### Locating a given effective hole mass among crystals that contain hafnium

Among 13 crystals that contain hafnium, a crystal with an effective hole mass of 1.60 mₑ, to within 0.08 mₑ, was sought. Candidates were calculated one after another with PBEsol, using VASP 6.6.1.

For each candidate, the band gap obtained in earlier calculations is listed in the table that follows.

```
candidate              band gap (eV)
HfSi5N8 (Pm)                     2.9
MgHfTiO5 (Amm2)                  3.1
MgHfAs2 (I-42d)                  1.1
ZrHfSn2Pb4O12 (Amm2)             2.3
BaSrHfSnO6 (P4/mmm)              1.9
HfSiO4 (P2_1/c)                  3.1
Hf5SiN8 (F-43m)                  1.0
MgHfZnSnO6 (R3)                  3.1
Hf3TiO8 (I-42m)                  3.4
ZrHf2SiO8 (Amm2)                 3.5
HfSi2Ge3Sn2O16 (Pmm2)            1.8
Zr3HfNi4Sn4 (P-43m)              0.5
Zr3Hf3N8 (R-3m)                  0.6
```

Among crystals that contain hafnium, a larger band gap had been found mostly to go with a larger effective hole mass in earlier results. The search made use of this trend.

Zr3Hf3N8 was calculated first, and its effective hole mass was found to be 0.60 mₑ. As the value fell short of the target, the next candidate was BaSrHfSnO6, whose band gap was larger at 1.9 eV. The result was 1.58 mₑ. The target was met by BaSrHfSnO6, with a value of 1.58 mₑ, after two runs.